Search among 14 crystals of space group R32 for a band gap of 2.29 eV, tolerance 0.20 eV. Each candidate run separately with PBEsol in Quantum ESPRESSO. Mean nearest-neighbour distance of the candidates, from earlier calculations:

| candidate | mean nearest-neighbour distance (Å) |
|---|---|
| AgP2HO6 | 1.768 |
| Nb3Al2Mo3 | 2.582 |
| LaSc3B4O12 | 1.535 |
| SrY2TiO6 | 2.023 |
| MgSiO3 | 1.839 |
| Mg5Ag | 3.040 |
| GaInTe3 | 2.831 |
| Hf2TiN3 | 2.207 |
| Mg6As2PBr3 | 2.658 |
| GaInO3 | 2.029 |
| BaAl2SnO6 | 1.999 |
| ZnCdC2O6 | 1.470 |
| NaLiNb2S6 | 2.444 |
| LiNb2AgO6 | 2.022 |

Among crystals of space group R32, earlier results link a larger mean nearest-neighbour distance to a smaller band gap in most cases. The choice follows this. First calculation, LaSc3B4O12: 4.41 eV. Over target, so larger mean nearest-neighbour distance next. Candidate SrY2TiO6, mean nearest-neighbour distance 2.023 Å. Result: 2.24 eV. This crystal is the one we wanted. Search done after two runs.